The mean nearest-neighbour distance of Na4ZnCdS4 (I222) depends on the thickness of a film with (001) faces. Runs with PET-MAD-S 1.6+D3(BJ) in UPET are used to find where it comes to 2.5413 Å, within 0.0004 Å. Runs can only be done at 5.4, 10.9, 16.3 and 21.8 Å. Nothing in between is available.

The first run, at 21.8 Å, gives 2.5404 Å.

Run 1 was at an end of the available range. The value was too low. The search continues on the one remaining side. Setting 10.9 Å gives 2.5457 Å.

With the target bracketed by 10.9 Å and 21.8 Å, the next setting is 16.3 Å. The result is 2.5413 Å.

This lies within the tolerance, and the search ends.